We look for the biaxial strain in the (100) plane that brings the density of AlGa3Sb2As2 (Pmm2) to 4.932 g/cm³, within 0.010 g/cm³, using PBEsol calculations in GPAW. We can compute the crystal only at 0, +1, +2 and +3 %.

We start at 0 % and obtain 5.074 g/cm³.

The value so far is too high. Since stretching a crystal usually lowers its density, the next run moves to +1 %, which gives 5.003 g/cm³.

A straight line through the last two runs reaches the target at about +2.0 %. The nearest available setting is +2 %, and it gives 4.931 g/cm³.

That meets the target of 4.932 g/cm³ within the tolerance, so no further runs are needed.